The aim is to find, among 12 crystals of four elements, a crystal whose elastic constant C11 is 90.5 GPa within 6.0 GPa. We calculate one candidate after another, using PBE in VASP. The following table summarises what earlier calculations tell us about the formation energy of each candidate.

```
candidate	formation energy (eV/atom)
ScAlCu2O4 (P-3m1)	-2.162
MgZnCdS3 (P3m1)	-0.930
CdMoSnO6 (P312)	-1.584
Li6IClO2 (P4/mmm)	-1.688
LaScAl2O6 (P-3m1)	-3.105
Al3GaIn2Sb6 (P3m1)	-0.122
CsAu3AsCl (P3m1)	-0.393
Pb2BrClF2 (P4mm)	-1.764
Li2WGeO6 (R-3)	-2.010
Ca6BiPCl6 (P4/mmm)	-1.910
GaCuPCl (R3m)	-0.426
Be2HgTe2Se (I-4m2)	-0.314
```

Previous results for crystals of four elements point to a simple trend, in which those with a higher formation energy mostly have a lower elastic constant C11. The choice of candidates follows this trend.

Starting with CsAu3AsCl, we get 25.4 GPa.

That is too low, so next comes a crystal with a lower formation energy: MgZnCdS3, whose formation energy is -0.930 eV/atom. It gives 91.4 GPa.

The value agrees with the target within the tolerance, and the search is complete after two runs.